Screening crystals that contain indium for a target effective electron mass

Among 12 crystals that contain indium, we look for one with an effective electron mass of 0.26 mₑ within 0.01 mₑ, calculating candidates one at a time with PBEsol in VASP. Values of band gap for all candidates, taken from earlier calculations, are as follows.

| candidate | structure | band gap (eV) |
|---|---|---|
| Zn2AlGa2InO8 | C2/m | 2.18 |
| AlGa2In2As5 | P1 | 0.36 |
| YInPb2Se5 | Cmc2_1 | 1.26 |
| Hf2InTlO6 | Amm2 | 2.61 |
| Y2Al3InN6 | C2/m | 1.39 |
| MgGaInO4 | R3m | 2.07 |
| Ga2In3AsP4 | R3m | 0.44 |
| ScIn2N3 | Immm | 0.83 |
| Al5In2Sb6As | Cm | 0.58 |
| Mg2InAgSe4 | I-42m | 1.09 |
| Sc2Zn2AlInO8 | Cm | 1.93 |
| YGaIn4N6 | Cm | 0.64 |

Earlier results for crystals that contain indium show that those with a larger band gap mostly have a larger effective electron mass, which guides the choice.

For the first candidate, YGaIn4N6, the effective electron mass is 0.11 mₑ. Since the result is too low, we turn to a larger band gap and take YInPb2Se5 (1.26 eV). It gives 0.26 mₑ. This result is within tolerance of the target, so this is the crystal sought.